Search over biaxial strain in the (001) plane for a target minimum direct gap in GaAl3N4 (Cm)

The question is at which biaxial strain in the (001) plane the minimum direct gap of GaAl3N4 (Cm) reaches 3.504 eV, within 0.010 eV. Calculations with PBEsol in VASP answer it. Runs are available only at -1, -0.5, 0, +0.5 and +1 %.

Starting at 0 %, the calculation gives 3.456 eV.

The value is below the target. The direction is not yet known. A second run at −0.5 % gives 3.500 eV.

This value lies close enough to the target of 3.504 eV. The search is complete.